Here the candidates are 13 crystals that contain gallium, and the target is a band gap of 3.63 eV within 0.10 eV. We compute it with r2SCAN in VASP 6.6.1 for one crystal at a time. Earlier calculations give the mean nearest-neighbour distance of each candidate, as listed in the table below.

| candidate | mean nearest-neighbour distance (Å) |
|---|---|
| Sc3Al4GaN8 (Cm) | 1.9311 |
| BaGaSn4 (P3m1) | 3.0695 |
| Al3Ga2InAs5P (Cm) | 2.4390 |
| AlGa2As3 (Cc) | 2.4520 |
| Al3GaBiAs3 (R3m) | 2.4885 |
| Ga3P2N (P3m1) | 2.1578 |
| YGaO3 (cubic perovskite) | 2.0580 |
| LaGa3Te4 (I422) | 2.9155 |
| GaIn5Sb3As3 (Cm) | 2.6458 |
| GaInAg2O4 (P2/c) | 2.0518 |
| ZnGa4CdSe8 (C2) | 2.4383 |
| AlGa4Sb5 (Imm2) | 2.6577 |
| Ga2Te5 (I4/m) | 2.7072 |

Earlier results for crystals that contain gallium show that those with a larger mean nearest-neighbour distance mostly have a smaller band gap. We use this to decide which candidate to try next.

1. We start with YGaO3 and obtain 3.30 eV.
2. As the value falls short of the target, the next candidate is chosen with a smaller mean nearest-neighbour distance. This is Sc3Al4GaN8 (1.9311 Å), which yields 3.63 eV.

After two runs, Sc3Al4GaN8 gives 3.63 eV and meets the target, so we stop.